The question is which strain along [0001] under uniaxial stress brings the minimum direct gap of Li5AuCl6 (R3) to 2.72 eV, within 0.01 eV. It is answered with PBE in VASP 6.6.1. Values are available at -1.2, 0, +1.2 and +2.4 %. Other settings have no entries.

The search begins at 0 %, with a result of 2.67 eV. This is too low. One run does not show which way to go, so a second run is made at −1.2 %. It gives 2.60 eV. The last two runs give a linear estimate of about +0.9 %. The next run is at +1.2 %, the nearest available setting. It gives 2.72 eV. The target is met within the tolerance. The search ends after three runs.